This section records a search for the biaxial strain in the (11-20) plane that brings the density of Ge3Sn (P3m1) to 5.25 g/cm³, with a tolerance of 0.01 g/cm³. All runs use GFN1-xTB in tblite 0.8.0. Calculations are available only at the following settings: 0, +0.5, +1 and +1.5 %.

The search begins at 0 %, which gives 5.35 g/cm³. As the result to date is too high, and because stretching a crystal usually lowers its density, the search moves to +1 %. This gives 5.29 g/cm³. A linear estimate based on the last two runs gives about +1.67 %. Taking the nearest available setting, +1.5 %, the result is 5.26 g/cm³. This value is acceptable, being within the tolerance, and the search concludes with three runs in all.